**Adjusting pressure to obtain a given band gap for LiH (rock salt)**

Using GPAW 26.7.0 with r2SCAN+D3(BJ), I determine at which pressure the band gap of LiH (rock salt) is 3.41 eV, to within 0.02 eV. I can run the calculations only at the following settings: 0, 5, 10 and 20 GPa.

I start at 0 GPa. The result is 3.60 eV.

The first run, at the extreme end of the available settings, gave a result that was too high, so only the settings on one side of it remain. I continue with 10 GPa, which gives 3.40 eV.

With this the target is met, and I close the search after two runs.

Interpolating the results, exactly 3.41 eV corresponds to about 9.50 GPa.